## Finding the strain along [1-100] under uniaxial stress that gives WMoTe3S (P3m1) a chosen uniaxial stress

Using rVV10 in the unnamed plane-wave code, we look for the strain along [1-100] under uniaxial stress at which WMoTe3S (P3m1) has a uniaxial stress of 1.81 GPa, give or take 0.20 GPa. Calculations are available only at the following settings: -2, -1, +1 and +2 %.

The search begins with a run at -1 %, which gives -1.33 GPa.

So far the result is too low, and more stretching needs more tensile stress. The search therefore moves to +2 %, on the side that corrects this, and obtains 2.43 GPa.

The target lies between the results at -1 % and +2 %, so the next run is at +1 %, between the two. It gives 1.25 GPa.

No available setting meets the tolerance. The neighbouring settings +1 % and +2 % bracket the target of 1.81 GPa, yet both miss it. Of these, +1 % comes closest with 1.25 GPa. Interpolating linearly between their results puts the target at about +1.5 %.